Calculations with PBE in VASP 6.6.1 are used to find the biaxial strain in the (100) plane at which the density of ScNbPb2O6 (Amm2) is 7.40 g/cm³, within 0.02 g/cm³. The set of settings at which runs are possible is limited to -2, -1, 0, +1 and +2 %.

A first calculation at 0 % gives 7.48 g/cm³. The current value is too high. It is known that stretching a crystal usually lowers its density. The search therefore moves to +2 %, which yields 7.29 g/cm³.

A linear estimate from the last two runs gives about +0.8 %. Since +1 % is the nearest available setting, it is used next, yielding 7.39 g/cm³. The result is within the tolerance, so the search is complete after three runs.